## The band gap across crystals of three elements and the search for a target value

The task is to find, among 10 crystals of three elements, a crystal whose band gap is 1.9 eV, within 0.2 eV. Each candidate is calculated in turn with revPBE as implemented in GPAW. All structures used here were relaxed beforehand with LDA. The following table gives the mean atomic mass, which is known for all candidates.

```
candidate,structure,mean atomic mass (u)
BaTiO3,cubic perovskite,46.6
Li2BrCl,R-3m,32.3
Al2InAs3,I-4m2,65.6
CuAuO,Cmme,92.2
CeMg2Cu9,P6_3/mmc,63.4
MgSiN2,Pna2_1,20.1
Sb4Te3S3,C2/m,96.6
YInAu4,F-43m,165.3
Na2BrCl,R-3m,40.3
Zr4As5P3,Pm,69.4
```

Among crystals of three elements, a higher mean atomic mass has mostly gone together with a smaller band gap in earlier results, and the choice of candidates is guided by this. A first calculation for YInAu4 yields 0.0 eV. The value falls short of the target, so we turn to a lower mean atomic mass and calculate Sb4Te3S3 (96.6 u), which yields 0.0 eV. This is too low, so a crystal with a lower mean atomic mass comes next: CeMg2Cu9, whose mean atomic mass is 63.4 u. It gives 0.0 eV. Because this is too low, the search moves to Li2BrCl, a crystal with a lower mean atomic mass of 32.3 u. Its result is 5.6 eV. A linear estimate from the last two results places the target near a mean atomic mass of 52.8 u. The closest remaining candidate is BaTiO3 (46.6 u), which yields 1.9 eV. This crystal matches the target of 1.9 eV within the tolerance and is the one that was looked for.